The aim is to find, among 10 crystals that contain antimony, a crystal whose volume per atom equals 12.7 Å³ to within 0.6 Å³. Candidates are evaluated successively by rev-vdW-DF2 calculations with Quantum ESPRESSO. The following table gives the known mean atomic mass for all candidates.

| candidate | structure | mean atomic mass (u) |
|---|---|---|
| Bi2Sb2Te3S3 | Cm | 114 |
| Cd2Si2Sb3I3 | Cm | 103 |
| Ge2BiSbTe5 | P3m1 | 124 |
| BiSbTe3 | R3m | 143 |
| AlGa2SbN2 | P3m1 | 53 |
| Ta3Sb | Pm-3n | 166 |
| Sb4SeS | P3m1 | 100 |
| B4SbN3 | P-6m2 | 26 |
| Cr2SbP2 | P6_3/mmc | 58 |
| W2SbP2 | P6_3/mmc | 110 |

As earlier results for crystals that contain antimony show, candidates whose mean atomic mass is higher usually have a volume per atom that is larger as well. The search is steered by this trend. For the first candidate, Bi2Sb2Te3S3, the calculation yields 29.2 Å³. With the result too high, B4SbN3 is selected for its lower mean atomic mass (26 u). Its calculated value is 12.8 Å³. Accordingly, this is the crystal in question, and the search ends here.